Here we search 9 crystals that contain phosphorus for a minimum direct gap of 2.3 eV. The tolerance is 0.1 eV. We calculate one candidate after the other with r2SCAN+D4 in the unnamed code. Before these calculations, the structures had been relaxed with r2SCAN. The table below gives the known mean atomic mass of each candidate.

| candidate | structure | mean atomic mass (u) |
|---|---|---|
| CuPN2 | I-42d | 30.6 |
| AlGa2In2P5 | Cm | 55.1 |
| Ga2In3As3P2 | R3m | 77.1 |
| AlPO4 | I-4 | 20.3 |
| In5As4P | Cm | 90.5 |
| In3AsP2 | Imm2 | 80.2 |
| Al5As4P | Cm | 46.6 |
| Ga5As4P | Cm | 67.9 |
| MgSiP2 | I-42d | 28.6 |

Earlier results give us a rule of thumb for crystals that contain phosphorus. When the mean atomic mass is higher, the minimum direct gap is mostly smaller. This guides which candidate we try. We begin with In5As4P and get 0.3 eV. We are below the target. So we look for a lower mean atomic mass. Ga5As4P, at 67.9 u, gives 1.2 eV. The linear estimate from the last two results is a mean atomic mass of about 40.3 u. Al5As4P, at 46.6 u, is the nearest one left. Its result is 2.3 eV. So the search ends here, after three runs. This is the crystal we wanted.